Calculations with PBEsol, performed in VASP 6.6.1, were used to establish at which biaxial strain in the (0001) plane the maximum atomic spin moment of ZrVCN (P3m1) came to 0.31 μB within a tolerance of 0.01 μB. No settings other than 0, +0.5, +1 and +1.5 % could be used for the runs.

At 0 %, the initial calculation yielded 0.17 μB. Because the opening run sat at an extreme of the range and its result fell short of the target, the search continued from the one side left open. Setting +1 % was tried next and yielded 0.28 μB. A linear estimate from the last two runs placed the target near +1.27 %. The run was made at the closest available setting, +1.5 %, and gave 0.31 μB. The target was reached at +1.5 %, with a value of 0.31 μB. The search had taken three runs.

The table below lists each of these runs in the order in which it was performed.

| strain (%) | max. spin moment of an atom (μB) |
|---|---|
| 0 | 0.17 |
| 1 | 0.28 |
| 1.5 | 0.31 |